Which of 12 crystals that contain tantalum has a minimum direct gap of 3.62 eV, within 0.09 eV? The minimum direct gap is calculated with LDA in GPAW 26.7.0, one candidate at a time. The structures used here come from an earlier relaxation with PBEsol. For all candidates, the mean atomic mass is known in advance:

```json
[
  {"candidate": "Li4TaAlO6 (Amm2)", "mean atomic mass (u)": 27.64},
  {"candidate": "Ca2ScTaO6 (Pmm2)", "mean atomic mass (u)": 40.21},
  {"candidate": "MgTaNbO6 (P4_2nm)", "mean atomic mass (u)": 43.79},
  {"candidate": "BaTa2O6 (Pbam)", "mean atomic mass (u)": 66.14},
  {"candidate": "Ba2ScTaO6 (Pmm2)", "mean atomic mass (u)": 59.66},
  {"candidate": "Li2TaNbO6 (Pmm2)", "mean atomic mass (u)": 38.37},
  {"candidate": "Ta2O5 (I4/mmm)", "mean atomic mass (u)": 63.13},
  {"candidate": "CsLiTa2O6 (P4/mmm)", "mean atomic mass (u)": 59.77},
  {"candidate": "KNaTa2O6 (Amm2)", "mean atomic mass (u)": 52.00},
  {"candidate": "Ba2TaBiS6 (Fm-3m)", "mean atomic mass (u)": 85.70},
  {"candidate": "TaNbO5 (Pm)", "mean atomic mass (u)": 50.55},
  {"candidate": "Li2TaNbO6 (R3)", "mean atomic mass (u)": 38.37}
]
```

For crystals that contain tantalum, earlier results link mean atomic mass and minimum direct gap: where the mean atomic mass is higher, the minimum direct gap is mostly smaller. This trend guides the choice. The first candidate is Ba2ScTaO6, with a minimum direct gap of 1.20 eV. The value falls short of the target. A crystal with a lower mean atomic mass is next, Li2TaNbO6 (Pmm2) with 38.37 u, and it gives 1.92 eV. The result is too low. With a lower mean atomic mass of 27.64 u, Li4TaAlO6 is next and gives 3.58 eV. The match is within the tolerance, so the search over crystals is complete.